The aim of this part of the work was to locate the biaxial strain in the (010) plane for which the strain normal to the plane of BaSrTi2O6 (Cm) equals −0.4 % within a tolerance of 0.1 %. The calculations were carried out with PBEsol in VASP 6.6.1. Since runs are possible only at -1.6, -0.8, +0.8 and +1.6 %, the answer is restricted to these values.

An initial calculation at −0.8 % yields 0.4 %. It is known that a crystal that is stretched in a plane usually gets thinner across it. As the current result was too high, this pointed to +1.6 % as the next setting, and the run there gave −0.8 %.

From a linear estimate through the previous two runs, the target should lie at about +0.80 %. The closest setting that can be used is +0.8 %, and it gives −0.3 %. This value lies within the tolerance, so the search was complete after three runs.